Among 8 crystals with the rock-salt structure, we look for one whose minimum direct gap comes to 7.43 eV, allowing 0.20 eV. The minimum direct gap is obtained with HSEsol in VASP 6.6.1, candidate by candidate. The structures used here are those obtained from a preceding relaxation with r2SCAN. Each candidate's mean atomic mass is known beforehand and appears in the table below.

| candidate | mean atomic mass (u) |
|---|---|
| BN | 12.4 |
| GaN | 41.9 |
| BaS | 84.7 |
| CdO | 64.2 |
| BaSe | 108.2 |
| InN | 64.4 |
| AlN | 20.5 |
| ScN | 29.5 |

Within crystals with the rock-salt structure, earlier results show the minimum direct gap mostly falling as the mean atomic mass rises, so that a higher mean atomic mass points to a smaller minimum direct gap. This guides the selection.

The first candidate is BaSe, whose minimum direct gap comes out at 2.97 eV. This is too low, so a crystal with a lower mean atomic mass comes next: GaN, with 41.9 u. It gives 4.09 eV. With the last value too low, BN is taken next, as its mean atomic mass (12.4 u) is lower. The calculation yields 7.24 eV. Since this falls within the tolerance, the search is complete and this crystal is the answer.